Calculations with PBEsol (Quantum ESPRESSO) are used to find the biaxial strain in the (0001) plane that brings the mean nearest-neighbour distance of InAlN2 (R3m) to 1.941 Å, within 0.002 Å. Calculations are available only at the following settings: -3, -1.5, 0, +1.5 and +3 %.

An initial run at -3 % gives 1.932 Å.

It is known that stretching a crystal usually moves its atoms apart. As the value so far is too low, the search moves to 0 %, which gives 1.952 Å.

The linear estimate is -1.6 %. The nearest setting, -1.5 %, is calculated next and gives 1.942 Å.

This agrees with the target within the tolerance. The search ends after three runs.

All runs described above are listed below in the order performed.

| strain (%) | mean nearest-neighbour distance (Å) |
|---|---|
| -3 | 1.932 |
| 0 | 1.952 |
| -1.5 | 1.942 |